## Looking through crystals of space group F-43m for a suitable formation energy

The question here is which of 10 crystals of space group F-43m has a formation energy of −0.590 eV/atom, within 0.100 eV/atom. The formation energy is calculated one candidate at a time with PBEsol in VASP. For every candidate, the mean atomic mass is already available, as shown below.

```
candidate   mean atomic mass (u)
ScGaAgPt                   104.4
NaLiTi4O8                   25.0
MnNiRuGe                    71.8
LiLaHfTiO6                  46.8
ZnNiAuRh                   106.0
SrCaTaRuO6                  50.6
ScHfIr4                    165.4
Cu2AuBi                    133.3
TiMnRhGe                    69.6
YScGaAu                    100.1
```

The choice of candidates was guided by a trend seen in earlier results for crystals of space group F-43m: those with a higher mean atomic mass mostly have a higher formation energy.

The first calculation is for LiLaHfTiO6 and gives −3.159 eV/atom.

Since the result is below the target, a crystal with a higher mean atomic mass is chosen next. This is Cu2AuBi, whose mean atomic mass is 133.3 u, and it gives 0.293 eV/atom.

A straight line through the two latest results points to a mean atomic mass near 111.2 u. The remaining candidate closest to this is ZnNiAuRh (106.0 u). The calculation yields −0.086 eV/atom.

A linear estimate points to a mean atomic mass of about 69.7 u. Among the remaining crystals, TiMnRhGe is closest (69.6 u). For it, −0.625 eV/atom is found.

Since this lies within the tolerance, this crystal is the one being searched for.